## Picking one of the crystals that contain sulfur by its volume per atom

The question was which of 16 crystals that contain sulfur had a volume per atom of 22.17 Å³, within 0.60 Å³. We calculated the volume per atom one candidate at a time, with revTPSS in VASP. For each candidate, the mean atomic mass was known in advance. The table gives it.

| candidate | mean atomic mass (u) |
|---|---|
| Zn3TeSeS (Imm2) | 72.5 |
| Sn4Se3S (P4/mmm) | 93.0 |
| Y2PS (P4/mmm) | 60.2 |
| Cd2SeS (P3m1) | 84.0 |
| NaTiS2 (R-3m) | 33.7 |
| WS2 (I-42d) | 82.7 |
| Ba2SeS (P4/mmm) | 96.4 |
| KTaS3 (cubic perovskite) | 63.2 |
| YS (rock salt) | 60.5 |
| CdS (wurtzite) | 72.2 |
| Sn2TeS (P4/mmm) | 99.3 |
| FeS (NiAs type) | 44.0 |
| PdSeS (Pca2_1) | 72.5 |
| VCu3S4 (P-43m) | 46.2 |
| MgS (wurtzite) | 28.2 |
| NiS (rock salt) | 45.4 |

We relied on a trend seen in crystals that contain sulfur. Where the mean atomic mass was higher, the volume per atom was mostly larger too. The next candidate was picked on that basis.

The search began with YS, which gave 20.93 Å³. The value fell short, so we moved to a higher mean atomic mass. KTaS3, at 63.2 u, gave 22.76 Å³. The target was met by KTaS3, at 22.76 Å³. That took two runs in all.